Adjusting the pressure to reach a target minimum direct gap in Ba4NbInO8 (C2/m)

The task is to find the pressure at which Ba4NbInO8 (C2/m) has a minimum direct gap of 3.219 eV, within 0.006 eV. For this, calculations are made with r2SCAN in VASP 6.6.1. For this question, the settings at which runs can be carried out are 0, 3, 6 and 12 GPa, and no others.

At 0 GPa, the first run gives 3.286 eV.

The first run was made at an end of the range, and the value obtained was too high. Only the settings on one side therefore remain, so 6 GPa is tried next. It gives 3.218 eV.

The required accuracy has been reached, and the search is finished with two runs.

For exactly 3.219 eV, a setting of about 5.91 GPa would be needed, if the runs are interpolated.